To find which of 11 crystals that contain rubidium has a minimum direct gap of 1.718 eV within 0.300 eV, candidates are calculated singly with GLLB-SC in GPAW. Structures used here come from an earlier relaxation with PBEsol.

For each candidate, the mean atomic mass is known in advance:

| candidate | structure | mean atomic mass (u) |
|---|---|---|
| CsRb3CuIrC4 | P3m1 | 69.31 |
| Rb2HgO2 | I4/mmm | 80.70 |
| RbAlO2 | Fd-3m | 36.11 |
| Cs2RbKS6 | Cm | 58.27 |
| Rb2S | P6_3/mmc | 67.67 |
| CsRb3Se6 | Cm | 86.31 |
| Rb6CuAuO2 | P-6m2 | 80.53 |
| CsRbSnF6 | P3m1 | 50.12 |
| RbCdH2I3O | Cc | 74.57 |
| RbAsF6 | R-3 | 34.30 |
| RbCuO | I4/mmm | 55.00 |

Earlier results for crystals that contain rubidium show that those with a higher mean atomic mass mostly have a smaller minimum direct gap. This trend guided the choice of candidates.

The first candidate is Rb2HgO2, with a minimum direct gap of 4.680 eV. Too high, so the search moves to a higher mean atomic mass. CsRb3Se6, with 86.31 u, gives 1.805 eV. This crystal satisfies the target, and no further candidates are needed.